Finding the share of Zn replaced by Cd that gives MgZnTe2 (P3m1) the wanted density

At which share of Zn replaced by Cd does the density of MgZnTe2 (P3m1) reach 4.59 g/cm³, within 0.01 g/cm³? I ran r2SCAN calculations in the unnamed plane-wave code to find out. The runs are limited to the following settings: 0, 33.3, 66.7 and 100 %.

Starting point 33.3 %, result 4.65 g/cm³. That's too high, and one run doesn't show which way to go, so the next is at 0 %. It gives 4.59 g/cm³. Close enough to the target of 4.59 g/cm³. Done after two runs.